# Searching crystals that contain magnesium for a target minimum direct gap

Target: a minimum direct gap of 3.570 eV, within 0.300 eV, among 14 crystals that contain magnesium. Candidates were calculated one by one with PBE0@PBE in GPAW. The crystal structures had been relaxed beforehand with PBE. Known values of the mean atomic mass for the candidates are as follows.

| candidate | structure | mean atomic mass (u) |
|---|---|---|
| MgHg3SeS3 | Pm | 100 |
| MgCd2SnS4 | Pmm2 | 62 |
| MgZnF4 | Cmmm | 28 |
| BaMg2Sb2 | P-3m1 | 86 |
| MgCd3Te2Se2 | P3m1 | 97 |
| MgGeN2 | R-3m | 31 |
| MgZn3O4 | P3m1 | 36 |
| MgCd2Te2Se | P3m1 | 97 |
| Mg3ZnO4 | C2/m | 25 |
| MgCd2SnO4 | Pmm2 | 54 |
| CaMgF4 | P4/mmm | 23 |
| MgZnCd2Te4 | Cm | 103 |
| Mg3HgSeS3 | P3m1 | 56 |
| MgF2 | Pbcn | 21 |

For crystals that contain magnesium, earlier results show that a higher mean atomic mass mostly goes with a smaller minimum direct gap. The choice of candidate follows this.

The search starts with MgCd2SnS4, giving 3.165 eV. Too low. A lower mean atomic mass should help, so Mg3HgSeS3 (56 u) comes next, giving 2.334 eV. With Mg3HgSeS3 the result drifted away from the target, against expectation from the mean atomic mass. So the mean atomic mass is not all that counts, and we went on. Since the value falls short, we chose MgZn3O4, with a lower mean atomic mass of 36 u, and obtained 3.558 eV. This crystal matches the target of 3.570 eV, and the search stops.